### Selecting one of the crystals of space group Cc by its band gap

Which of the 9 crystals of space group Cc has a band gap within 0.080 eV of 0.662 eV? I calculated the candidates in turn with PBEsol, using VASP 6.6.1.

Earlier calculations provide the formation energy for every candidate, as shown in the following table.

```
candidate	formation energy (eV/atom)
Al3GaP4	-0.530
HfSi2N4	-1.280
Ga3AlAs4	-0.333
Ag2SnTe3	-0.077
MgZn3O4	-1.798
ScSbSe3	-0.843
AlGa2P3	-0.458
Ca2MgSe3	-1.538
Li2GeS3	-0.909
```

Earlier results for crystals of space group Cc show that those with a higher formation energy mostly have a smaller band gap, and this is used to guide the choice of candidates.

The first candidate is Ag2SnTe3, with a calculated band gap of 0.000 eV. The value is too low. Moving to a lower formation energy, the next candidate was AlGa2P3, with -0.458 eV/atom, and it gave 1.477 eV. Draw a straight line through the last two points. It reaches the target at a formation energy of roughly -0.248 eV/atom. Ga3AlAs4, at -0.333 eV/atom, is the closest match left. It gives 0.647 eV. This is the crystal in question, and the search ends after three runs.